### Which biaxial strain in the (010) plane gives TiTaAl4 (Amm2) the wanted strain normal to the plane

Here is how I found the biaxial strain in the (010) plane at which TiTaAl4 (Amm2) has a strain normal to the plane of 0.9 %, to within 0.2 %. All runs were done with PET-OMAD-S in UPET. Bear in mind that the calculations can be set up at -2, -1, +1 and +2 % and at no other settings.

My starting point was +1 %, and the result there was -0.9 %. The value so far was too low, and since a crystal that is stretched in a plane usually gets thinner across it, the next setting had to lie on the side that corrects this. I chose -2 %, which gave 1.8 %.

Drawing a straight line through the last two results puts the target at roughly -1.0 %. The closest setting I could use was -1 %, and there the result was 0.9 %. Since this lies within the tolerance, the search was complete after three runs.